**Finding the number of layers that gives SnS2 (P6_3mc) a target electron affinity**

Runs with TPSS in VASP are used to find the number of layers at which the electron affinity of SnS2 (P6_3mc) equals 5.16 eV within 0.01 eV. The geometries come from an earlier relaxation with PBE+D3(BJ). Calculations are available only at the following settings: 1, 2, 3 and 4 layers.

A first calculation at 4 layers yields 5.32 eV. Starting at an extreme setting gave a value above the target. The remaining candidates therefore all lie on one side, and 3 layers is tried next. The result is 5.29 eV. Continuing in the same direction, the run at 1 layer yields 5.16 eV. Here the result meets the tolerance, and the search ends.